Formation energy among crystals of space group I-4

This entry seeks, among 9 crystals of space group I-4, one with a formation energy of −0.122 eV/atom, within 0.020 eV/atom. The formation energy is calculated for one candidate at a time with PBEsol in VASP.

Below, the mean nearest-neighbour distance of each candidate is given as found in earlier calculations.

```
candidate	mean nearest-neighbour distance (Å)
Hg2GeSe4	2.4722
Al2HgTe4	2.6631
AlIn2BN4	1.7829
AlGaAu2Se4	2.4606
ScCdSbS4	2.4804
MgCdSn2Sb4	2.8093
GaAgHg2Te4	2.7001
GaCuHg2Te4	2.6252
AlGaCdS4	2.3033
```

The choice is guided by earlier results for crystals of space group I-4: those with a larger mean nearest-neighbour distance mostly have a higher formation energy.

AlGaAu2Se4 comes first. Its formation energy is −0.362 eV/atom. With the result too low, GaAgHg2Te4 is chosen for its larger mean nearest-neighbour distance of 2.7001 Å. It returns −0.182 eV/atom. The last two points, taken on a straight line, suggest a mean nearest-neighbour distance of about 2.7799 Å. The best remaining match is MgCdSn2Sb4, with 2.8093 Å, and its result is −0.044 eV/atom. Search outcome: based on the results so far and the rule that guided the search, the wanted crystal should have a mean nearest-neighbour distance between 2.7001 Å and 2.8093 Å. None of the untried candidates falls in that range. The closest result was that of GaAgHg2Te4, at −0.182 eV/atom.